The following runs, performed with rVV10 in VASP, seek the biaxial strain in its plane that brings the band gap of GaIn5Se6 (single layer) to 1.13 eV, with a tolerance of 0.04 eV. The structural parameters on which these values rest were obtained in an earlier relaxation with PBE. Calculations are available only at the following settings: 0, +1.2, +2.4 and +4.8 %.

Starting at 0 %, the value obtained is 1.34 eV. At the extreme setting used first, the value was too high. This leaves only the settings on one side to be tried. The run at +2.4 % gives 0.94 eV. A linear estimate based on the last two results places the target near +1.3 %. The closest setting that can be used is +1.2 %, and it yields 1.13 eV. This value meets the target of 1.13 eV within the tolerance, which concludes the search.